**Selection from crystals of space group Cm that contain oxygen by transverse speed of sound**

Calculations with SevenNet-0 in SevenNet were performed for one candidate at a time, to identify which of 13 crystals of space group Cm that contain oxygen has a transverse speed of sound of 2.601 km/s within 0.080 km/s. For each candidate, the volume per atom is available from earlier calculations and is given in the following table.

| candidate | volume per atom (Å³) |
|---|---|
| Y2SiGeO7 | 14.00 |
| Zn2Al3GaO8 | 10.31 |
| MgZnCd4O6 | 15.29 |
| HfSiN2O | 14.32 |
| BaSrIn2O5 | 16.99 |
| Gd3GaO6 | 15.69 |
| CaMg2ZnCd2O6 | 14.68 |
| Mg2ZnCd3O6 | 14.49 |
| TaV2MoO8 | 13.37 |
| TiSiN2O | 13.42 |
| MgCd4O5 | 16.00 |
| ZrSiN2O | 14.60 |
| Mg3Sc2Al3InO12 | 11.25 |

Among crystals of space group Cm that contain oxygen, a larger volume per atom has mostly gone with a lower transverse speed of sound in earlier results, and the selection was made accordingly. Starting with TiSiN2O, the transverse speed of sound comes out as 4.431 km/s. The result is too high. The next candidate, BaSrIn2O5, has a larger volume per atom (16.99 Å³) and gives 2.621 km/s. This crystal is the one sought, and the search ends after two runs.